Finding a target mean nearest-neighbour distance among crystals that contain palladium

The question was which of 11 crystals that contain palladium had a mean nearest-neighbour distance of 1.9353 Å, within 0.0200 Å. We calculated the mean nearest-neighbour distance one candidate at a time, with PET-OMAD-S in UPET.

For each candidate, the mean atomic mass was known in advance. The table gives it.

```
candidate      structure  mean atomic mass (u)
Ag3PdSn4            P2/m                 113.1
CdPd           CsCl type                 109.4
TiPdPt2Si3Ge          Pm                  87.7
ZnPdF6               R-3                  35.7
LiTiPd2          Heusler                  66.9
PdTeSe            Pca2_1                 104.3
SrZrPd2Bi2           R3m                 134.9
AuPd3         Cu3Au type                 129.1
GaPd           CsCl type                  88.1
Ni3PdSi3Ge            Pm                  54.9
Cd3Pd3Bi2             Pm                 134.3
```

The choice followed earlier results for crystals that contain palladium. In these, the mean nearest-neighbour distance was mostly larger where the mean atomic mass was higher.

The first candidate was Ag3PdSn4. Its mean nearest-neighbour distance came out as 2.7465 Å.

This was too high. We picked Ni3PdSi3Ge, with a lower mean atomic mass of 54.9 u. The result was 2.3083 Å.

That was too high. So a crystal with a lower mean atomic mass came next: ZnPdF6, with 35.7 u. It gave 1.9367 Å.

With 1.9367 Å, ZnPdF6 was close enough to 1.9353 Å. The search used three runs.